Searching over strain along [010] under uniaxial stress for a target density in Ge3SnO8 (Cmmm)

Here we search for one setting. What strain along [010] under uniaxial stress brings the density of Ge3SnO8 (Cmmm) to 6.41 g/cm³? We accept any result within 0.01 g/cm³. The runs use GPAW 26.7.0 with PBEsol. We can only run the calculation at a fixed set of settings. These are -2.4, -1.2, 0, +1.2 and +2.4 %.

Our starting point is +2.4 %. There the value is 6.23 g/cm³.

So far the value is too low. Since stretching a crystal usually lowers its density, the search moves to +1.2 %. That run gives 6.29 g/cm³.

From a straight line through the last two results, we expect the target near -1.2 %. The nearest setting on offer is -1.2 %. There we get 6.41 g/cm³.

That is within the tolerance, so the search ends.